# Searching crystals of space group R3m for a given band gap

Here's a search through 11 crystals of space group R3m for a band gap of 0.480 eV (tolerance 0.100 eV). Each band gap is a PBEsol calculation in GPAW, done one candidate at a time. Structural relaxation was done separately, with LDA, before any of these values were calculated. Here are the candidates with their known mean atomic mass:

| candidate | mean atomic mass (u) |
|---|---|
| BaCaPt3O8 | 68.5 |
| InCuPI | 84.1 |
| ZrSnPb2O6 | 72.0 |
| SnPbSb2 | 142.4 |
| MgPbS2 | 73.9 |
| Si3SnO8 | 27.6 |
| Si2GeN4 | 26.4 |
| GaAlN2 | 31.2 |
| Hg2AsI | 150.8 |
| Be3CdSe3S | 51.1 |
| Co3Au3Sn2 | 125.6 |

Looking at earlier results for crystals of space group R3m, those with a higher mean atomic mass tend to have a smaller band gap. I used that to pick candidates.

Hg2AsI comes first, at 0.000 eV.

Since the result is below the target, I picked a crystal with a lower mean atomic mass, SnPbSb2 with 142.4 u, and got 0.000 eV.

That's below the target. Next is Co3Au3Sn2, whose mean atomic mass is lower at 125.6 u, and it gives 0.000 eV.

That's too low, so next is a crystal with a lower mean atomic mass: MgPbS2, at 73.9 u. It gives 1.094 eV.

That's above the target. Next is InCuPI, whose mean atomic mass is higher at 84.1 u, and it gives 0.562 eV.

This one meets the target of 0.480 eV, so the search ends here after five runs.